Adjusting biaxial strain in the (001) plane to reach a set minimum direct gap in Li4AlGa3O8 (P1)

The question was which biaxial strain in the (001) plane gave Li4AlGa3O8 (P1) a minimum direct gap of 3.690 eV, within 0.004 eV. It was answered with calculations using PBEsol in Quantum ESPRESSO 7.5. Runs were possible only at the following settings: -2.4, -1.2, 0, +1.2 and +2.4 %.

At 0 %, the first run gave 3.661 eV.
As the value fell short of the target and one run could not show the direction, a second run was made at +1.2 %. It returned 3.631 eV.
Following a straight line through the last two points, the target was expected at about -1.2 %. The next run, at -1.2 %, gave 3.681 eV.
The last step had gone the right way but not far enough, so the next run was made at -2.4 %, further on. It gave 3.692 eV.
With 3.692 eV at -2.4 %, the target was met. In total, four runs were made.